This search looked for a crystal among 9 point defects in crystals that contain nitrogen with a defect formation energy of 1.41 eV, within 0.20 eV. The defect formation energy was computed one candidate at a time, with PET-OMat-S in UPET.

For each candidate, the outward shift of the neighbours was known from earlier calculations. The values were as follows.

| candidate | crystal structure | defect | mean outward shift of neighbours (Å) |
|---|---|---|---|
| ZrSi2Ge2SnN8 | Pm | Si-on-Ge antisite (site 2 of 2), cell of 28 atoms | -0.09 |
| Sc3Al2InN6 | P4mm | Al-on-In antisite, cell of 48 atoms | -0.11 |
| ZnSiN2 | R-3m | Si-on-Zn antisite, cell of 28 atoms | -0.01 |
| Ga3InN4 | P3m1 | N vacancy (site 1 of 4), cell of 31 atoms | -0.05 |
| Hf2Ta3NbN6 | P-6m2 | Ta-on-Hf antisite, cell of 48 atoms | -0.02 |
| TiMoN2 | P-6m2 | Mo-on-Ti antisite, cell of 36 atoms | -0.01 |
| TaNb2CN2 | Immm | C vacancy, cell of 29 atoms | -0.06 |
| WN | wurtzite | W vacancy, cell of 35 atoms | 0.07 |
| ScAl3Ga2N6 | Cm | Ga vacancy (site 1 of 2), cell of 35 atoms | 0.17 |

Since earlier results for point defects in crystals that contain nitrogen mostly paired a larger outward shift of the neighbours with a higher defect formation energy, this was used to decide which candidate to try.

The first candidate was the Mo-on-Ti antisite in TiMoN2, with a calculated defect formation energy of 2.08 eV.

This was too high, so a crystal with a smaller outward shift of the neighbours was chosen next: the Ta-on-Hf antisite in Hf2Ta3NbN6, whose outward shift of the neighbours was -0.02 Å. It gave 1.37 eV.

Since this was close enough to 1.41 eV, this crystal was the one looked for and the search ended after two runs.